To determine at which biaxial strain in the (001) plane the volume per atom of CsCu2Br3 (Cmcm) comes to 32.054 Å³ (within 0.060 Å³), we performed a series of PBE calculations with the unnamed code. Runs can be carried out only at -3.6, -2.4, -1.2 and 0 %, with no intermediate settings.

At 0 %, the initial run returns 32.499 Å³.

So far the value is too high. It is known that stretching a crystal usually gives it more volume, and the search therefore continues with -2.4 %, for which we obtain 31.609 Å³.

A straight line through the last two runs reaches the target at about -1.2 %. The nearest available setting is -1.2 %, which gives 32.033 Å³.

With this result inside the tolerance, the search stops, having taken three runs in total.